## Finding the biaxial strain in the (001) plane that gives Cu4O3 (I4_1/amd) the wanted density

Using LDA in GPAW, we look for the biaxial strain in the (001) plane at which the density of Cu4O3 (I4_1/amd) equals 6.16 g/cm³ to within 0.01 g/cm³. Keep in mind that calculations are available only at 0, +1.2, +2.4 and +3.6 %, so the answer has to be one of these settings.

The calculation at +1.2 % comes out at 6.23 g/cm³.

So far the result is too high. Recall that stretching a crystal usually lowers its density. Following that, we try +2.4 % next and obtain 6.16 g/cm³. That is within the tolerance, which ends the search after two runs.